Target maximum zone-centre phonon frequency without LO shift: a search through crystals of space group Pm

Target: a maximum zone-centre phonon frequency without LO shift of 704 cm⁻¹, within 20 cm⁻¹. Candidates: 9 crystals of space group Pm. Each is calculated in turn with PET-OMAD-S in UPET.

The candidates and their known mean atomic masses are as follows.

| candidate | mean atomic mass (u) |
|---|---|
| Ga2In2AsN3 | 60.75 |
| ZnGa2SnN4 | 47.45 |
| ZnIn2SnN4 | 58.72 |
| Ti3PtGe4 | 78.65 |
| Pb4Te2SeS | 149.38 |
| Si8GeC7 | 23.84 |
| PdPt2IrSi4 | 100.14 |
| Al6Sb5As | 70.47 |
| Cd6Sn2TeSe7 | 99.52 |

Among crystals of space group Pm, a higher mean atomic mass mostly goes with a lower maximum zone-centre phonon frequency without LO shift. Earlier results show this. The search uses it as a guide.

The first candidate is Pb4Te2SeS. Its maximum zone-centre phonon frequency without LO shift comes out as 189 cm⁻¹. The last result is too low. A crystal with a lower mean atomic mass is next. This is Al6Sb5As, with a mean atomic mass of 70.47 u. It gives 342 cm⁻¹. Too low. The next pick is Si8GeC7, whose mean atomic mass is lower, at 23.84 u. It gives 866 cm⁻¹. Linear estimate: mean atomic mass of about 38.26 u. Nearest remaining candidate: ZnGa2SnN4, at 47.45 u. Result: 677 cm⁻¹. Outcome: no crystal found. Range expected for the mean atomic mass: 23.84 u to 47.45 u. This range follows from the results so far and the search rule. No untried candidate lies within it. Closest result: 677 cm⁻¹, obtained for ZnGa2SnN4. Runs made in total: four runs.